Which of 12 crystals that contain arsenic has an electronic permittivity of 8.8, within 0.3? Electronic permittivity is calculated for one candidate at a time with r2SCAN+D3(BJ) in the unnamed plane-wave code. For each candidate, the band gap from earlier calculations is listed below.

| candidate | band gap (eV) |
|---|---|
| BAs (zinc blende) | 1.4 |
| Ga3AsP2 (P3m1) | 1.7 |
| MgGeAsP (I2_12_12_1) | 1.6 |
| AsCl5 (P2_1/c) | 1.8 |
| CaBiAsO6 (P312) | 2.2 |
| SrBiAsO6 (P312) | 2.2 |
| MgAs2O6 (C2/m) | 3.3 |
| As2TeH4C (P2_1/c) | 1.5 |
| Al3AsP2 (P3m1) | 1.7 |
| B2AsP (Cm) | 1.2 |
| BaBiAsO6 (P312) | 2.3 |
| SnAs2H22C16Br6F2 (P-1) | 2.3 |

Among crystals that contain arsenic, a larger band gap has mostly gone with a lower electronic permittivity in earlier results, and the search uses this.

For SnAs2H22C16Br6F2, the first candidate, the calculation gives 3.0. The result falls short of the target. The next choice, B2AsP, has a smaller band gap of 1.2 eV and gives 8.9. The result matches 8.8, so this crystal is the one sought. The search ends after two runs.